The biaxial strain in the (110) plane at which Si4GeC3 (P-43m) reaches a target mean nearest-neighbour distance

We determine the biaxial strain in the (110) plane at which Si4GeC3 (P-43m) has a mean nearest-neighbour distance of 1.9882 Å. The tolerance is 0.0020 Å. Calculations use SevenNet-0 as implemented in SevenNet 0.13.0. Calculations are available only at -3, -2, -1 and 0 %.

We begin with -1 %, which gives 1.9776 Å.

The result to date is too low. The next step follows from the fact that stretching a crystal usually moves its atoms apart. Setting 0 % gives 1.9882 Å. The search is complete after two runs, as this result lies within the tolerance.